**Progress on screening crystals of space group Amm2 that contain arsenic by density**

The task is to pick out, from 9 crystals of space group Amm2 that contain arsenic, one with a density of 3.9 g/cm³ within 0.1 g/cm³. The candidates are calculated singly with PBEsol in VASP.

The table gives the known mean atomic mass of each candidate.

<table>
<tr><th>candidate</th><th>mean atomic mass (u)</th></tr>
<tr><td>Al3InAs3P</td><td>56.44</td></tr>
<tr><td>Li4SiSnAs4</td><td>47.42</td></tr>
<tr><td>Al3BSb2As2</td><td>60.64</td></tr>
<tr><td>Al2Ga2In4SbAs7</td><td>81.18</td></tr>
<tr><td>Al2InBSb2As2</td><td>71.62</td></tr>
<tr><td>ZnSnAs2</td><td>83.48</td></tr>
<tr><td>GaIn3As2P2</td><td>78.25</td></tr>
<tr><td>ZnHg5BiAsP2</td><td>141.42</td></tr>
<tr><td>In4AsP3</td><td>78.39</td></tr>
</table>

Earlier results for crystals of space group Amm2 that contain arsenic show that those with a higher mean atomic mass mostly have a higher density. We use this to guide the choice.

Our first calculation, for Al3BSb2As2, gives 4.3 g/cm³.

Too high. Going to a lower mean atomic mass, we tried Al3InAs3P (56.44 u) and got 4.0 g/cm³.

With that, we have found the crystal we wanted, and no further candidates need checking.